The task is set for Si3Ge2 (R3m). At which biaxial strain in the (0001) plane does its mean nearest-neighbour distance come to 2.420 Å, within 0.002 Å? Calculations with GFN1-xTB in tblite are used to answer this. Only the settings -2.4, -1.2, 0, +1.2 and +2.4 % are available for runs.

First, 0 % is tried. It gives 2.447 Å. −1.2 % is chosen next. The reason is that the current value is too high and stretching a crystal usually moves its atoms apart. The run at −1.2 % gives 2.436 Å. From a linear estimate, the target is expected near −2.9 %. So −2.4 % is used, as the closest setting. The result is 2.421 Å. The tolerance is met, so no further runs are needed.